We want to know at which pressure the mean nearest-neighbour distance of Ba3ZrTi2O9 (Cmm2) reaches 2.0897 Å, within 0.0010 Å. We answer this with PBEsol calculations in VASP 6.6.1. Runs are available at 0, 2.5, 5, 7.5 and 10 GPa and at no other settings.

The first run, at 0 GPa, gives 2.1107 Å.
The value obtained so far is too high. Since pressure usually brings the atoms closer together, the next run uses 2.5 GPa, which gives 2.1047 Å.
The last step did not go far enough, although its direction was right. A run further along, at 5 GPa, yields 2.0992 Å.
From the last two results, a linear estimate places the target at roughly 9.3 GPa. The run at 10 GPa, the nearest available setting, yields 2.0896 Å.
With this result inside the tolerance, we stop after four runs.